This section seeks the pressure that brings the density of SnGeSiC (Cm) to 5.411 g/cm³ within 0.060 g/cm³, using a series of LDA calculations in SIESTA 5.4.2. The set of settings at which calculations were possible is limited to 0, 5, 10 and 20 GPa.

The search begins at 5 GPa, where the value obtained is 5.724 g/cm³.

At this stage the result is too high. It is known that pressure raises the density, and the search therefore moves to 0 GPa. This setting gives 5.415 g/cm³.

Since this agrees with the target of 5.411 g/cm³ to within the tolerance, the search concludes after two runs.